At which biaxial strain in the (001) plane does the strain normal to the plane of TiO2 (C2/m) come to −1.03 %, within 0.10 %? This is answered with calculations using PET-OMat-S in UPET. At settings other than -1.6, -0.8, +0.8 and +1.6 %, no runs could be done.

The first run, at −1.6 %, gives 1.63 %.

Up to this point the value was too high. It is known that a crystal that is stretched in a plane usually gets thinner across it, so the search moved to +0.8 % and obtained −0.67 %.

The last step was in the right direction but too short. Continuing to +1.6 % gives −1.28 %.

The neighbouring settings +0.8 % and +1.6 % gave results on either side of −1.03 %, but neither came within the tolerance. The closer of the two was +1.6 %, with −1.28 %. A straight line between the two results reaches −1.03 % at about +1.27 %.